## Progress report: pressure and the lattice parameter c of YAlInN3 (I4mm)

The aim of this search is the pressure that brings the lattice parameter c of YAlInN3 (I4mm) to 13.1142 Å within 0.0080 Å. All runs use PET-OMAD-S in UPET. I have set up calculations at 0, 2.5, 5, 7.5 and 10 GPa only. Settings between these values are not possible.

At 0 GPa I get 13.2357 Å.

The value so far was too high. Since pressure usually shortens the lattice parameters, I moved to 2.5 GPa, on the side this points to, and obtained 13.1918 Å.

Drawing a straight line through the last two results, I estimate the target at roughly 6.9 GPa. I ran the closest available setting, 7.5 GPa, and got 13.1087 Å.

That is close enough to the target of 13.1142 Å, and the search ends here.